At which pressure does BP (wurtzite) have a maximum zone-centre phonon frequency without LO shift of 822.6 cm⁻¹? A deviation of up to 4.0 cm⁻¹ is accepted. The search uses PET-OMAD-S calculations run in UPET. No runs can be made at settings other than 0, 4, 8 and 16 GPa.

A first run at 0 GPa gives 788.4 cm⁻¹. Step one took the extreme setting. The value came out too low. This leaves settings on a single side. 4 GPa is chosen next. The result is 806.8 cm⁻¹. By a straight line through the last two points, the target lies near 7.4 GPa. 8 GPa is the nearest setting available. It yields 824.5 cm⁻¹. This lies within the tolerance. The search ends after three runs.